Aim: the pressure that brings the lattice parameter c of Ti2PN (P4/mmm) to 4.630 Å, within 0.005 Å. Method: PBE in VASP 6.6.1. The protocol allows runs at 0, 3, 6, 9 and 12 GPa and at no other settings.

I begin with a run at 0 GPa and obtain 4.677 Å. So far the value is too high. It is known that pressure usually shortens the lattice parameters. I therefore choose 3 GPa as the next setting and obtain 4.652 Å. From a straight line through the last two results, I expect the target near 5.6 GPa. At 6 GPa, the nearest setting I can use, the result is 4.628 Å. This is close enough to 4.630 Å, so no further run is needed.